The band gap is calculated with PBE+D3(BJ) in VASP for one candidate at a time, until one of 8 crystals of space group Cm that contain sulfur gives 1.640 eV within 0.030 eV. The crystal structures were relaxed with PBEsol before these calculations. The candidates are listed with their known mean atomic mass.

| candidate | mean atomic mass (u) |
|---|---|
| Mg2Cd2SeS3 | 56.1 |
| Zn5CdTe2S4 | 68.6 |
| Zn5CdTeSeS4 | 64.5 |
| Zn5CdSe2S4 | 60.5 |
| Li3AlGa2S5O | 30.3 |
| MgCdSeS | 61.9 |
| Mg2Cd2Se3S | 67.8 |
| Cu5TeS4 | 57.4 |

Among crystals of space group Cm that contain sulfur, a higher mean atomic mass has mostly been found together with a smaller band gap in earlier calculations, and the search is guided accordingly. A band gap of 0.000 eV is obtained for Cu5TeS4, the first candidate. This is too low, so a crystal with a lower mean atomic mass is taken next: Li3AlGa2S5O, with 30.3 u. It gives 1.655 eV. The target of 1.640 eV is met by Li3AlGa2S5O at 1.655 eV after two runs.